Which of 12 crystals that contain germanium has an electronic permittivity of 8.39, within 0.20? The electronic permittivity was calculated with PBEsol in Quantum ESPRESSO, one candidate at a time.

The table lists the band gap of the candidates, as obtained in earlier calculations.

| candidate | band gap (eV) |
|---|---|
| TiGeO4 (P2_1/c) | 1.480 |
| Ge5SnC6 (P31m) | 2.163 |
| HfGe5N8 (I-4) | 1.442 |
| HfTi2GeO8 (P3) | 3.604 |
| Si3Ge3N8 (P-6) | 3.176 |
| TiGeO4 (P6_3mc) | 4.394 |
| HfPdGe (half-Heusler) | 0.584 |
| HfGe2N4 (I-42d) | 2.685 |
| GeSiC2 (P3m1) | 1.588 |
| CaGeN2 (R-3m) | 0.767 |
| ZrGe3O8 (Cmmm) | 1.870 |
| MgAl2GeN4 (I-4) | 2.977 |

Earlier results for crystals that contain germanium show that those with a larger band gap mostly have a lower electronic permittivity. This guides the choice of the next candidate. Starting with Si3Ge3N8, the calculated electronic permittivity is 4.70. Since the value is too low, the next candidate should have a smaller band gap. That is Ge5SnC6, at 2.163 eV, and it yields 8.26. This crystal meets the target of 8.39 and is the one we wanted. The search took two runs.